**TiTeS (single layer): mean nearest-neighbour distance as a function of biaxial strain in its plane**

Calculations with PET-OMAD-S, performed in UPET, were used to establish at which biaxial strain in its plane the mean nearest-neighbour distance of TiTeS (single layer) came to 2.5136 Å within a tolerance of 0.0010 Å. The calculations were restricted to 0, +1, +2 and +3 %, and no other settings were available.

The search began at +3 %, where the result was 2.5349 Å. The current value was too high, and because stretching a crystal usually moves its atoms apart, the search turned to the side this implied. At +1 % the result was 2.5211 Å. A linear estimate put the target at approximately -0.1 %. The closest setting that could be used was 0 %, where the result was 2.5136 Å. This met the target of 2.5136 Å within the tolerance, and no further runs were made.